To find the biaxial strain in the (0001) plane at which SiGe3 (P3m1) has a density of 4.49 g/cm³, within 0.02 g/cm³, a series of PET-MAD-S 1.6 calculations was run in UPET. Only the settings -1.5, 0, +1.5 and +3 % were available for the runs.

The first run, at +3 %, gives 4.39 g/cm³. At this point the result is too low. It is known that stretching a crystal usually lowers its density. This points the search toward +1.5 %, where the value is 4.50 g/cm³. That value is close enough to the target of 4.49 g/cm³, and no further runs are needed.